Here is how I searched the 8 crystals that contain sulfur for one with a maximum zone-centre phonon frequency without LO shift of 555.98 cm⁻¹, to within 7.00 cm⁻¹. Each maximum zone-centre phonon frequency without LO shift was calculated separately with MACE-MPA-0 in MACE.

The following table gives the volume per atom of all the candidates, as found in earlier calculations.

```
candidate  structure  volume per atom (Å³)
ScGaAg2S4      I-42m                 23.38
MnCr2S4       spinel                 19.29
CaMgSO          Pmmm                 18.35
Sr2ZrTiS6     P4/mmm                 23.74
Pb2SeS          R-3m                 28.72
TaAgS3           R3c                 20.31
Cd6TeSe4S       P3m1                 30.66
HfSn3S8         R-3m                 23.95
```

For crystals that contain sulfur, earlier results show the volume per atom and maximum zone-centre phonon frequency without LO shift mostly move in opposite directions: where the volume per atom is larger, the maximum zone-centre phonon frequency without LO shift is mostly lower. That guided the choice. To begin with I took HfSn3S8, which gave 323.60 cm⁻¹. This was too low, which called for a smaller volume per atom. I chose CaMgSO at 18.35 Å³, and the result was 551.84 cm⁻¹. That matches 555.98 cm⁻¹, so this crystal is the one the search was after.